Calculations with LDA in GPAW are used to find at which pressure the density of states near the Fermi level of ReMoSe4 (P-6m2) comes to 0.51 states/eV per atom, within 0.01 states/eV per atom. Before these calculations, the structures were relaxed with another method, rev-vdW-DF2. Runs could be performed at 0, 1.5, 3 and 4.5 GPa and at no other settings.

The first run, at 0 GPa, gives 0.62 states/eV per atom. With the first run placed at the extreme end of the range and its result too high, the search could only move in one direction. 1.5 GPa was therefore tried next, giving 0.57 states/eV per atom.

A straight line through the last two runs reaches the target at about 3.3 GPa. The nearest available setting is 3 GPa, which gives 0.53 states/eV per atom. Continuing in the same direction to 4.5 GPa gives 0.51 states/eV per atom, since the last step did not go far enough. Since this is within the tolerance of the target value, the search was complete after four runs.